Among 10 sheets that contain cadmium, one with an ionisation energy of 8.023 eV, within 0.070 eV, was sought. The ionisation energy was calculated for one candidate at a time with VASP 6.6.1 at the PBE+D3(BJ) level.

From earlier calculations, the following values of band gap are available for the candidates.

| candidate | form | band gap (eV) |
|---|---|---|
| CdSbSe3 | single layer | 0.895 |
| ZnCdBr4 | 2 layers | 3.111 |
| CdI2O6 | 2 layers | 3.261 |
| ZnCd3Se4 | single layer | 2.049 |
| CaCdBr4 | 2 layers | 3.255 |
| MgCdBr2Cl2 | single layer | 3.628 |
| CaCdH4O4 | 2 layers | 2.764 |
| CdBr2 | 2 layers | 3.043 |
| CdBiClO2 | 2 layers | 3.032 |
| CdCl2 | parallel, Cl over Cd | 3.749 |

Among sheets that contain cadmium, a larger band gap has mostly been found together with a higher ionisation energy in earlier results. The choice of the next candidate is guided by this.

ZnCd3Se4 was calculated first, yielding an ionisation energy of 6.081 eV.

The value falls short of the target. Accordingly, MgCdBr2Cl2, whose band gap is larger at 3.628 eV, was calculated next and yielded 7.269 eV.

A result below the target was obtained, so CdCl2 was selected, having a larger band gap of 3.749 eV. The calculation gave 7.979 eV.

This crystal is therefore the one that was sought, and the search is ended.